Problem: which of 13 crystals with the half-Heusler structure that contain germanium has a linear thermal expansion coefficient at 300 K of 21 ×10⁻⁶/K within 1 ×10⁻⁶/K? The linear thermal expansion coefficient at 300 K is calculated one candidate at a time with PET-OMAD-S in UPET. The bulk modulus of each candidate is known from earlier calculations and is listed below.

\begin{tabular}{lr}
\hline
candidate & bulk modulus (GPa) \\
\hline
ZrPtGe & 148.89 \\
LiInGe & 45.71 \\
TiPdGe & 138.44 \\
ZrPdGe & 128.89 \\
LiGaGe & 53.16 \\
NiSiGe & 129.84 \\
TiPtGe & 155.34 \\
ScAuGe & 109.01 \\
NaAlGe & 54.22 \\
TiNiGe & 148.93 \\
HfPtGe & 157.04 \\
LiAlGe & 58.93 \\
HfNiGe & 146.22 \\
\hline
\end{tabular}

Rule from earlier results, limited to crystals with the half-Heusler structure that contain germanium: a higher bulk modulus mostly goes with a smaller linear thermal expansion coefficient at 300 K. This rule guides the choice.

Calculation begins with ZrPdGe, which gives 8 ×10⁻⁶/K.

The value is below the target, which calls for a lower bulk modulus. LiInGe, at 45.71 GPa, gives 20 ×10⁻⁶/K.

With this result the crystal matches the target of 21 ×10⁻⁶/K within the tolerance, and the search stops.